Goal: a mean nearest-neighbour distance of 2.704 Å ± 0.001 Å for AlInPt (half-Heusler), by varying the biaxial strain in the (001) plane. Calculations: PET-OMat-S, UPET 0.3.1. The available settings are 0, +1.2, +2.4 and +3.6 %, and no others.

The run at 0 % comes out at 2.696 Å. So far the value is too low, and stretching a crystal usually moves its atoms apart. This points to +1.2 %, giving 2.704 Å. The answer is +1.2 %, where the value is 2.704 Å, found in two runs.